## Pressure required for a specified change in volume per atom in TaNb3AsP3 (Cm)

Objective: find the pressure at which the change in volume per atom of TaNb3AsP3 (Cm) reaches -6.901 %, within 0.300 %. Method: PET-OMat-S calculations in UPET. The accessible settings are limited to 5, 10, 15 and 20 GPa.

Starting at 5 GPa, the calculation gives -2.606 %.

The first run used an end setting of the range and the result was too high. Only settings on one side remain. The next run uses 15 GPa, which gives -6.937 %.

The target of -6.901 % is met within tolerance, and the search stops here.